### Thickness of a film with (0001) faces required for a given work function of In (P6_3/mmc)

The aim is to find the thickness of a film with (0001) faces at which In (P6_3/mmc) has a work function of 3.97 eV, within 0.01 eV. The work function is calculated with PBEsol+SOC in Quantum ESPRESSO 7.5. The crystal structures were relaxed beforehand with PBEsol. Only the settings 5.4, 8.1, 13.6 and 19 Å are accessible to the calculations.

Run 1 is made at 8.1 Å. Result: 4.01 eV. Too high. A second run at 13.6 Å is needed to see which way the value moves. It gives 3.97 eV. The value is within the tolerance. The search ends.